We look for the pressure that gives Si3Ge (C2/m) a volume per atom of 21.136 Å³, within 0.050 Å³. Each run is a PET-OMat-S calculation in UPET 0.3.1. Runs were possible at a fixed set of settings only. These were 0, 1, 2, 3 and 4 GPa.

A first calculation at 1 GPa gives 20.877 Å³.

The current value is too low. Here the physics helps, since pressure lowers the volume per atom. The next setting is therefore 0 GPa. It gives 21.131 Å³. The value is within the tolerance. No further runs are needed.